The aim is the isotropic strain at which BeSe (zinc blende) has a minimum direct gap of 4.7 eV, to within 0.1 eV. Calculations use PBEsol in the unnamed code. The choice is limited to -1.99, -0.91, 0, +0.61 and +5.35 %, since calculations are possible at these settings and at no others.

A first run at 0 % yields 4.3 eV. Since the result is too low and a single run says nothing about direction, +0.61 % is tried next. The result is 4.2 eV. Drawing a straight line through the last two results puts the target near -2.44 %. The run at -1.99 %, the nearest setting, gives 4.7 eV. This is within the tolerance. The search is complete after three runs.